Which thickness of a film with (110) faces gives NiCu (P4/mmm) a mean nearest-neighbour distance of 2.4402 Å? The tolerance is 0.0020 Å. Runs with WC in SIESTA settle this. The permitted settings are 3.5, 7, 10.5 and 14 Å. Runs at other settings are not possible.

Starting at 14 Å gives a value of 2.4447 Å. The opening run used the extreme setting at one end. Its value lay above the target. The remaining candidates all lie on one side of it. Of these, 10.5 Å comes next. It yields 2.4393 Å. The result matches the target of 2.4402 Å within the tolerance. The search stops after two runs.